This example shows how to search for the pressure that brings the Fermi velocity of Au (fcc) to 13.507 ×10⁵ m/s, within 0.020 ×10⁵ m/s. Each run is a PBEsol calculation in VASP 6.6.1. You cannot pick any setting you like, though. A run can be carried out at 0, 4, 8 and 16 GPa only.

We begin at 0 GPa, which gives 13.391 ×10⁵ m/s. As the first run was made at an end of the range and fell short, there is just one direction left to explore. Trying 8 GPa gives 13.590 ×10⁵ m/s.

If we draw a straight line through the last two results, it meets the target at roughly 4.7 GPa. We therefore run at 4 GPa, the closest available setting, and get 13.494 ×10⁵ m/s. This is near enough to 13.507 ×10⁵ m/s, so we stop after three runs.